Runs with Stillinger-Weber in LAMMPS 22 Jul 2025 are used to find the pressure at which ZnSe (zinc blende) has a volume per atom of 21.50 Å³, to within 0.06 Å³. Calculations are available only at the following settings: 0, 1, 2 and 4 GPa.

At 1 GPa, the first run yields 22.42 Å³. Because pressure lowers the volume per atom, a value that is too high points the search towards 4 GPa, where the result is 21.53 Å³. That is close enough to 21.50 Å³, and no further runs are made. In total two runs were needed.